Search among 17 films that contain niobium for one with a density of states near the Fermi level of 0.934 states/eV per atom, with a tolerance of 0.030 states/eV per atom. The density of states near the Fermi level of each candidate is calculated in turn, with LDA in the unnamed plane-wave code.

Earlier calculations already give the mean nearest-neighbour distance of every candidate, listed below.

\begin{tabular}{lrrr}
\hline
candidate & crystal structure & film & mean nearest-neighbour distance (Å) \\
\hline
Ta2Nb4C3(110) & C2/m & 8.9 Å & 2.1071 \\
Nb2MoN3(100) & Cmcm & 8.8 Å & 2.0993 \\
Ta5Nb2W7(100) & – & 11 Å, Nb at the surface & 2.6764 \\
Ti4Nb(10-10) & – & 13 Å, Nb at the surface & 2.6635 \\
Ti2Ta3NbSi6(100) & – & 10 Å, Nb at the surface & 2.5403 \\
TiNbO4(010) & – & 10 Å, O at the surface & 1.9138 \\
NbMnGe(10-10) & P-62m & 5.5 Å & 2.4842 \\
TaNbC2(11-20) & P-6m2 & 11.0 Å & 2.0749 \\
TiTaNbC3(11-20) & P3m1 & 6.2 Å & 2.0711 \\
NbN(11-20) & WC type & 11.7 Å & 2.1475 \\
Ti3Nb3S2O10(010) & – & 10 Å, S at the surface & 1.9787 \\
Ti3Nb3Se2O10(010) & – & 10 Å, Se at the surface & 2.0058 \\
Ta3Nb2N5(10-10) & – & 7 Å, Nb at the surface & 2.0619 \\
TaNbN2(100) & Imm2 & 8.7 Å & 2.1262 \\
NbSiC2(10-10) & P6\_3mc & 11.0 Å & 1.9044 \\
Nb2CN(10-10) & R-3m & 4.5 Å & 2.0179 \\
NbWCN(010) & Cm & 5.8 Å & 2.0666 \\
\hline
\end{tabular}

Within films that contain niobium, earlier results mostly pair a larger mean nearest-neighbour distance with a higher density of states near the Fermi level. The selection follows this.

1. TiNbO4(010) is calculated first and gives 0.554 states/eV per atom.
2. Below target, so the next pick is NbN(11-20), whose mean nearest-neighbour distance, 2.1475 Å, is larger. Result: 0.418 states/eV per atom.
3. So the rule of thumb fails for NbN(11-20), whose result moved away from the target. Other factors besides mean nearest-neighbour distance are at work, and the search continues. With the value too low, Ti4Nb(10-10) comes next for its larger mean nearest-neighbour distance of 2.6635 Å, and it gives 1.411 states/eV per atom.
4. The two most recent results, joined by a straight line, point to a mean nearest-neighbour distance of roughly 2.4156 Å. NbMnGe(10-10), with 2.4842 Å, is the nearest remaining candidate, and its calculation gave 0.925 states/eV per atom.

That matches the target within tolerance, and the search ends with this crystal.